This entry determines, by PET-OMAD-S calculations in UPET, the pressure at which LiNbO3 (R-3c) attains a density of 4.86 g/cm³ within 0.02 g/cm³. I can only run calculations at the following settings: 0, 4, 8, 12 and 16 GPa.

The first run, at 0 GPa, gives 4.64 g/cm³. I next try 4 GPa, because the current value is too low and pressure raises the density. The run gives 4.76 g/cm³. Drawing a straight line through the two latest results, I expect the target at roughly 7.3 GPa. The nearest setting I can use is 8 GPa. It gives 4.87 g/cm³. This is within the tolerance, so I stop here.